Biaxial strain in the (001) plane needed for the target minimum direct gap of CaZnO2 (Pmmn)

This report tracks a search for the biaxial strain in the (001) plane that brings the minimum direct gap of CaZnO2 (Pmmn) to 2.82 eV within 0.01 eV, using PBEsol in VASP. Calculations can be run at -2.4, -1.2, 0, +1.2 and +2.4 % and at no other settings.

At −1.2 %, the first run gives 2.92 eV. Too high. One point gives no direction, so the second run is at −2.4 %, giving 2.95 eV. A straight line through the last two runs reaches the target at about +2.8 %. The nearest available setting, +2.4 %, gives 2.67 eV.

By a straight line through the last two points, the target lies near −0.2 %. At 0 %, the closest available, the result is 2.87 eV. Since the target falls between 0 % and +2.4 %, we try +1.2 % and get 2.81 eV. The result meets the target of 2.82 eV within tolerance, and the search is complete.